We look for the biaxial strain in the (100) plane at which NaLaTi2O6 (P4/mmm) has an in-plane stress of -4.088 GPa, within 0.800 GPa. The runs use PBEsol in VASP. Runs can be carried out at -2, -1, +1 and +2 % and at no other setting.

At +1 %, the first run yields 3.825 GPa.

The current result is too high. It is known that more stretching needs more tensile stress. The search therefore moves to -1 %, which yields -4.255 GPa. With -4.255 GPa at -1 %, the condition is fulfilled after two runs.